Matching a desired effective electron mass within crystals of space group P3m1

From a pool of 9 crystals of space group P3m1, one candidate at a time is calculated with PBE in the unnamed plane-wave code, with the goal of finding an effective electron mass of 0.44 mₑ to within 0.01 mₑ.

Earlier calculations provide the band gap for every candidate, as summarised in the following table.

```
candidate    band gap (eV)
Al2InSbP2              0.4
Zn3Cd3Se2S4            1.1
Mg4Si3SnN8             0.8
Zn2CdTe3               0.7
YScInN3                1.2
YAlInN3                1.6
InBN2                  0.3
Al3InN4                1.3
CdPbS2                 1.3
```

In the case of crystals of space group P3m1, earlier work shows that a larger band gap is largely associated with a larger effective electron mass, and the search is steered accordingly.

The search starts with Al3InN4, yielding 0.25 mₑ.

As this falls short of the target, a crystal with a larger band gap is chosen next: YAlInN3, with 1.6 eV, which gives 0.43 mₑ.

The result agrees with 0.44 mₑ within the tolerance, so this crystal is the one sought.